We run GPAW with PBE+D3(BJ) at several values of the biaxial strain in the (0001) plane until the strain normal to the plane of NbSeS (R3m) lies within 0.05 % of -0.50 %. The setup permits runs at -1.6, -0.8, +0.8 and +1.6 %. No intermediate or further settings enter the calculation.

We start at -0.8 % and obtain 0.20 %. The current value is too high. Since a crystal that is stretched in a plane usually gets thinner across it, the search moves to +1.6 %, which gives -0.52 %.

This lies within the tolerance, and the search ends after two runs. We interpolate between the runs and find -0.50 % at about +1.533 %.